We have 11 crystals of space group R-3m and want one whose volume per atom is 21.67 Å³, give or take 0.50 Å³. We calculate the volume per atom for one candidate after another with MACE-MPA-0+D3(BJ) in MACE 0.3.16. We start with what we have, the mean atomic mass of every candidate:

```
candidate	mean atomic mass (u)
KBiS2	78.0
MnBi2Te2Se2	126.6
Bi2Te2Se	150.4
Cs2CdS2O6	48.9
BaMnO3	48.1
NaTlS2	72.9
Sr2CuBrO2	58.4
Y2Te2S	93.0
CaCl2	37.0
MnBi2Te4	140.5
NaTlSe2	96.3
```

We lean on a trend from earlier results. In crystals of space group R-3m, the ones with a higher mean atomic mass mostly show a larger volume per atom, and that tells us where to look.

1. Our first calculation, for KBiS2, gives a volume per atom of 26.63 Å³.
2. That lands too high. We choose BaMnO3, which has a lower mean atomic mass of 48.1 u, and get 13.46 Å³.
3. If we draw a straight line through the last two points, the target sits near a mean atomic mass of 66.7 u. The closest remaining candidate is NaTlS2, at 72.9 u, and it gives 21.78 Å³.

That is the one we want, so we stop the search after three runs.